# How to tune the lattice parameter a of Al5GaAs6 (C2/m) through the share of As replaced by P

For Al5GaAs6 (C2/m), we want to find the share of As replaced by P at which the lattice parameter a comes to 13.362 Å, within 0.020 Å. We answer this with calculations using PBE in the unnamed code. To answer this, we work with a short list of settings: 0, 16.7, 66.7, 83.3 and 100 %. No other settings can be used for the runs.

As a starting point we choose 100 %, and the calculation gives 13.172 Å.

With 66.7 %, the next run gives 13.360 Å. We chose this setting because the first run, made at one end of the range, gave a value that was too low, which leaves only the settings on one side.

We have reached 13.362 Å within the tolerance, and the search ends here.